The task is to find the biaxial strain in the (0001) plane at which WMo2 (CdI2 type) has a Fermi velocity of 8.10 ×10⁵ m/s, within 0.02 ×10⁵ m/s. I use r2SCAN in VASP 6.6.1 for the calculations. Runs are available at -1, -0.5, 0, +0.5 and +1 % and at no other setting.

My first run, at 0 %, gives 8.01 ×10⁵ m/s.

The value is below the target. With a single run I cannot tell the direction, so I try +0.5 % next and get 7.93 ×10⁵ m/s.

Drawing a straight line through the last two results, I expect the target near -0.56 %. I run the closest available setting, -0.5 %, and get 8.09 ×10⁵ m/s.

This meets the target of 8.10 ×10⁵ m/s within the tolerance, and the search stops.

Here are all of these runs in one table, in the order I carried them out.

```
strain (%)  mean Fermi velocity (×10⁵ m/s)
0                                     8.01
0.5                                   7.93
-0.5                                  8.09
```